The aim is to find the strain along [010] under uniaxial stress giving GeSnSe2 (Pm) a band gap of 0.700 eV, accurate to 0.008 eV. Each run is an LDA calculation in GPAW 26.7.0 with local orbitals. The geometries used here come from an earlier relaxation with r2SCAN+rVV10. The runs are restricted to -1.5, -0.75, 0, +0.75 and +1.5 %. No other settings can be used.

The first run, at 0 %, gives 0.615 eV. That falls short of the target. To find out which way to go, we add a run at +1.5 %, and it gives 0.698 eV. That is close enough to the target of 0.700 eV, and the search stops after two runs.